Biaxial strain in the (10-10) plane and the minimum direct gap of AlGa2N3 (P3m1)

For AlGa2N3 (P3m1), the question was at which biaxial strain in the (10-10) plane its minimum direct gap would equal 2.37 eV, within 0.02 eV. It was answered with PBE+D3(BJ) calculations run in GPAW. The structures used here had first been relaxed with PBEsol. The settings open to the runs were limited to -1.6, -0.8, 0, +0.8 and +1.6 %.

The starting point was 0 %, where the value came out as 2.50 eV. The value was above the target. With only one run the direction was unknown, so a second run followed at −1.6 %, giving 2.59 eV. From the last two runs, a linear estimate placed the target near +2.31 %. The closest setting that could be used was +1.6 %, where the value was 2.22 eV.

With the target between the values at 0 % and +1.6 %, the next setting was +0.8 %, which gave 2.36 eV. The result matched the target of 2.37 eV within the tolerance, and no further runs were made. Exactly 2.37 eV would have been reached at about +0.743 %, interpolating between the runs.

All runs described above are listed below in the order in which they were carried out.

| strain (%) | minimum direct gap (eV) |
|---|---|
| 0 | 2.50 |
| −1.6 | 2.59 |
| 1.6 | 2.22 |
| 0.8 | 2.36 |